Among 12 crystals of four elements, the aim is to find a crystal with a shear modulus of 119 GPa, within 4 GPa. The calculations use GFN1-xTB in tblite and treat one candidate at a time.

For each candidate, the mean nearest-neighbour distance is already known from earlier calculations and is given below.

```
candidate     structure  mean nearest-neighbour distance (Å)
In4AsP2N          P-42m                                2.410
Ga10SbAsP8           Pm                                2.447
AlGaAsP      I2_12_12_1                                2.404
AlGa2In3P6           Cm                                2.438
Si8GeSnC10           Pm                                1.936
WMoSe3S              Cm                                2.483
Al2GaBAs4         P-42m                                2.257
Si9GePb2C12        P3m1                                1.961
Ga4InAs2P3           Cm                                2.444
ZrWSe3S            P3m1                                2.561
Al5GaAsP5          Pmm2                                2.395
Si3Ge3SnC           R3m                                2.207
```

Since earlier results for crystals of four elements show that those with a larger mean nearest-neighbour distance mostly have a lower shear modulus, the mean nearest-neighbour distance of each candidate offered a guide to where its shear modulus would lie.

1. Si8GeSnC10 is calculated first. Its shear modulus is 125 GPa.
2. With the value too high, a candidate with a larger mean nearest-neighbour distance follows. Si9GePb2C12, whose mean nearest-neighbour distance is 1.961 Å, gives 117 GPa.

The search ends here, as this crystal is the one that was looked for.